Reaching a wanted lattice parameter c in Ta3Ru5W2 (P2/m): a scan of the pressure

Calculations with PBE in GPAW are used to find the pressure at which Ta3Ru5W2 (P2/m) has a lattice parameter c of 7.451 Å, to within 0.006 Å. At settings other than 0, 4, 8, 12 and 16 GPa, no runs could be done.

The search begins at 4 GPa, and the result there is 7.511 Å. Up to this point the value was too high. It is known that pressure usually shortens the lattice parameters, so the search moved to 12 GPa and obtained 7.448 Å. The difference from the target is within the tolerance, and the search was complete after two runs.